This entry documents a search among 12 crystals that contain carbon for a longitudinal speed of sound of 5.0 km/s (tolerance 0.1 km/s), evaluating candidates individually with PET-MAD-S 1.6 in UPET. The table below lists, for each candidate, the mean nearest-neighbour distance obtained in earlier calculations.

```json
[
  {"candidate": "V4C (Pm-3m)", "mean nearest-neighbour distance (Å)": 2.140},
  {"candidate": "Ge3C (P3m1)", "mean nearest-neighbour distance (Å)": 2.124},
  {"candidate": "HfTiC2 (Pmmn)", "mean nearest-neighbour distance (Å)": 2.209},
  {"candidate": "GeSn3C2 (Cmc2_1)", "mean nearest-neighbour distance (Å)": 2.271},
  {"candidate": "Ge2Sn3C (Cm)", "mean nearest-neighbour distance (Å)": 2.383},
  {"candidate": "Ta2AlC (R-3m)", "mean nearest-neighbour distance (Å)": 2.347},
  {"candidate": "Hf3Al2WC2 (P3m1)", "mean nearest-neighbour distance (Å)": 2.375},
  {"candidate": "ZrHf2WC4 (C2/m)", "mean nearest-neighbour distance (Å)": 2.251},
  {"candidate": "Hf2Ti2CN3 (Cm)", "mean nearest-neighbour distance (Å)": 2.181},
  {"candidate": "TaNbCN (Imm2)", "mean nearest-neighbour distance (Å)": 2.241},
  {"candidate": "HfSiC2 (R3m)", "mean nearest-neighbour distance (Å)": 1.958},
  {"candidate": "ZrNbRuC (P-6m2)", "mean nearest-neighbour distance (Å)": 2.367}
]
```

The choice of candidate is guided by earlier results for crystals that contain carbon: where the mean nearest-neighbour distance is larger, the longitudinal speed of sound is mostly lower. For HfTiC2, the first crystal calculated, the longitudinal speed of sound is 7.1 km/s. As the result exceeds the target, the next candidate should have a larger mean nearest-neighbour distance. Ge2Sn3C, with 2.383 Å, yields 4.3 km/s. The straight line through the two most recent results reaches the target at a mean nearest-neighbour distance of about 2.340 Å. Ta2AlC, whose mean nearest-neighbour distance of 2.347 Å is nearest, yields 5.0 km/s. Ta2AlC gives 5.0 km/s, which meets the target of 5.0 km/s, after three runs.